Selecting from crystals that contain sodium by bulk modulus

The aim is to find, among 15 crystals that contain sodium, a crystal whose bulk modulus is within 6.00 GPa of 73.76 GPa. Each candidate is calculated in turn with SevenNet-0+D3(BJ) in SevenNet.

Values of volume per atom for all candidates, taken from earlier calculations, are as follows.

<table>
<tr><th>candidate</th><th>structure</th><th>volume per atom (Å³)</th></tr>
<tr><td>NaLiTa2O6</td><td>R3</td><td>11.4</td></tr>
<tr><td>Na3AlGeSe</td><td>Ima2</td><td>24.2</td></tr>
<tr><td>NaTa3O8</td><td>Pmmn</td><td>14.3</td></tr>
<tr><td>Na2CeYSe4</td><td>C2/m</td><td>25.6</td></tr>
<tr><td>K3NaS2O8</td><td>P-3m1</td><td>14.6</td></tr>
<tr><td>NaMgHI2</td><td>P2/m</td><td>24.4</td></tr>
<tr><td>Na3AlSiSe</td><td>Ima2</td><td>24.0</td></tr>
<tr><td>KNaNb2O6</td><td>R3</td><td>14.1</td></tr>
<tr><td>NaLiMn2O4</td><td>Pmm2</td><td>10.3</td></tr>
<tr><td>Na2Nb4O11</td><td>C2/m</td><td>14.7</td></tr>
<tr><td>NaTi2BiO6</td><td>Fm-3m</td><td>11.5</td></tr>
<tr><td>NaLi3Ta2Nb2O12</td><td>Cm</td><td>14.8</td></tr>
<tr><td>CsNaF2</td><td>R-3m</td><td>19.3</td></tr>
<tr><td>NaLi7F8</td><td>Fm-3m</td><td>8.6</td></tr>
<tr><td>NaTaO2</td><td>P6_3/mmc</td><td>10.8</td></tr>
</table>

Earlier results for crystals that contain sodium show that those with a larger volume per atom mostly have a lower bulk modulus, which guides the choice.

For the first candidate, Na2Nb4O11, the bulk modulus is 54.53 GPa. A smaller volume per atom should raise the result, so NaTi2BiO6 (11.5 Å³) is calculated next, giving 182.81 GPa. From the last two results, a straight line suggests a volume per atom of about 14.2 Å³. KNaNb2O6, with 14.1 Å³, is nearest among the rest and gives 70.12 GPa. This crystal matches the target of 73.76 GPa within tolerance and is the one sought, found after three runs.